To identify the biaxial strain in the (0001) plane giving a volume per atom of 13.31 Å³ (tolerance 0.02 Å³) for Ta3Nb3CN2 (P3m1), we performed PBEsol calculations in VASP 6.6.1 at several settings. Runs are available at -2.25, -1.5, -0.75 and 0 % and at no other settings.

At 0 %, the calculated value is 13.44 Å³. Because stretching a crystal usually gives it more volume, a result that is too high points towards -0.75 %. The calculation at that setting gives 13.32 Å³. This meets the target within the tolerance, and the search is therefore complete.